Finding the share of Cu replaced by Ag that gives Cu3AsS4 (I-42m) the wanted band gap

For Cu3AsS4 (I-42m), the aim was to find the share of Cu replaced by Ag at which the band gap reaches 0.76 eV, to within 0.03 eV. The calculations were made with HSEsol in VASP 6.6.1. The structures were not relaxed in these calculations but had been relaxed with r2SCAN before. Runs are possible only at the following settings: 0, 33.3, 66.7, 83.3 and 100 %.

The first run, at 100 %, gave 1.44 eV. With the extreme setting of the first run giving too high a result, every remaining candidate lay on a single side of it. Of these, 83.3 % was tried next, and the calculation returned 1.35 eV. Since the last step helped but did not go far enough, I continued to 33.3 %, which gave 0.85 eV. This was a step in the right direction but not a sufficient one, so I went on to 0 %. It gave 0.74 eV. With this result the target is met within the tolerance, after four runs.